**Tuning the transverse speed of sound of Cd4Te3Se (Amm2) through the share of Te replaced by S**

My goal was a transverse speed of sound of 1.644 km/s for Cd4Te3Se (Amm2), within 0.020 km/s, by adjusting the share of Te replaced by S. I did the calculations in VASP at the PBEsol level. Runs are possible only at 0, 33.3, 66.7 and 100 %.

My first run, at 33.3 %, gave 1.577 km/s.

The result fell short of the target. I needed a second point to find the direction, so I tried 66.7 %. That gave 1.695 km/s.

I ended without a setting that works. 33.3 % and 66.7 % are adjacent settings whose results bracket 1.644 km/s, yet both miss the tolerance. 66.7 % comes closest at 1.695 km/s, and interpolating linearly puts the target near 52 %.